**Finding the strain along [100] under uniaxial stress that gives SrCaMn2Bi4 (P4mm) a chosen volume per atom**

At which strain along [100] under uniaxial stress does the volume per atom of SrCaMn2Bi4 (P4mm) reach 29.155 Å³, within 0.020 Å³? Calculations with PET-OMat-S in UPET 0.3.1 answer this. Calculations are available only at the following settings: -2.4, -1.2, 0, +1.2 and +2.4 %.

Our starting point is 0 %, which gives 29.021 Å³. The value so far is too low. Since stretching a crystal usually gives it more volume, the next setting should lie on the side this indicates, so we try +2.4 %. It gives 29.305 Å³. If we draw a straight line through the last two results, it meets the target near +1.1 %. We run at +1.2 %, the closest setting available, and obtain 29.160 Å³. The search therefore ends after three runs, since the result is within the tolerance.

To summarize, the table that follows gives each run in turn, in the order in which they were made.

| strain (%) | volume per atom (Å³) |
|---|---|
| 0 | 29.021 |
| 2.4 | 29.305 |
| 1.2 | 29.160 |